This entry records the search for a crystal, among 8 crystals of space group Cm, with an effective electron mass of 0.16 mₑ, within 0.01 mₑ. The effective electron mass is calculated with WC in FLEUR MaX-R8.1, one candidate at a time. Relaxation of the crystal structures had been carried out beforehand with PBEsol. The table below shows the band gap of each candidate, as obtained in earlier calculations.

| candidate | band gap (eV) |
|---|---|
| NaLi7O4 | 4.30 |
| MgZn5O6 | 1.06 |
| B4PN3 | 1.13 |
| YSc4InN6 | 0.47 |
| Sc4AlInN6 | 0.79 |
| YScAlInN4 | 1.25 |
| Ge2TeS | 0.44 |
| ScInN2 | 1.37 |

Previous results for crystals of space group Cm suggest that the effective electron mass is mostly larger when the band gap is larger, and the candidates are chosen accordingly.

1. For the first candidate, YScAlInN4, the calculation yields 0.47 mₑ.
2. With the value too high, Ge2TeS is chosen next for its smaller band gap of 0.44 eV. The calculation returns 0.16 mₑ.

The result is within the tolerance, and the search ends with this crystal.